### Finding the biaxial strain in the (001) plane that gives GeO2 (P4_12_12) a target density

Which biaxial strain in the (001) plane gives GeO2 (P4_12_12) a density of 3.760 g/cm³, within 0.010 g/cm³? We address this with PBEsol calculations in VASP 6.6.1. Calculations are available only at -1.2, 0, +1.2 and +2.4 %.

The initial setting is 0 %. It yields 3.900 g/cm³. The result to date is too high. The next step follows from the fact that stretching a crystal usually lowers its density. Setting +2.4 % gives 3.754 g/cm³. The search is complete after two runs, as this result lies within the tolerance. The exact value 3.760 g/cm³ corresponds to roughly +2.30 %, by interpolation between the runs.